The search looks among 12 crystals that contain gallium for one with a band gap of 1.244 eV, within 0.050 eV. Candidates are calculated one by one with r2SCAN in VASP.

The mean atomic mass is already known for each candidate:

```
candidate	structure	mean atomic mass (u)
Al2GaBSb4	Cm	77.69
Al5GaAs2N4	P31m	34.21
GaB5Sb5As	Cm	67.29
LiGa2Rh	Heusler	62.32
GaCdPd10As2	Pmmm	99.73
GaInTe2	P4/mmm	109.94
CsGa7	R-3m	77.62
GaSb	P4_2/mnm	95.74
Ga3InSb2As2	P3m1	89.67
Al4GaP5	Imm2	33.25
MgGa2SiAs4	Ama2	61.44
Ga2BAsP2	I-4m2	47.85
```

Among crystals that contain gallium, a higher mean atomic mass has mostly gone with a smaller band gap in earlier results. The search uses this to pick the next candidate.

For GaInTe2, the first candidate, the band gap comes out as 0.000 eV. This is too low, so a crystal with a lower mean atomic mass is next: MgGa2SiAs4, at 61.44 u. It gives 0.372 eV. The target lies above this value, so Al5GaAs2N4, at a lower mean atomic mass of 34.21 u, is calculated next: 0.724 eV. Since the value is below the target, Al4GaP5 is chosen for its lower mean atomic mass of 33.25 u. Its result is 1.911 eV. Over four runs, no crystal with the wanted mean atomic mass was found. The rule guiding the search, together with the results, puts this value between 33.25 u and 34.21 u. None of the untried candidates lies in that interval. Al5GaAs2N4 came closest, at 0.724 eV.